Search over biaxial strain in the (001) plane for a target effective hole mass of KSbS2 (C2/c)

Runs with PBE in Quantum ESPRESSO were carried out on KSbS2 (C2/c) to find the biaxial strain in the (001) plane that gives an effective hole mass of 1.19 mₑ, within 0.01 mₑ. The runs are limited to -0.75, 0, +0.75 and +1.5 %, and no other settings can be calculated.

A first run was made at +1.5 %, giving 1.26 mₑ.

The first run used an extreme setting and gave too high a value. The search can therefore proceed in one direction only, and +0.75 % is selected next. The result is 1.19 mₑ.

The result lies within the tolerance of the target, and no further runs are made. In total, two runs were required.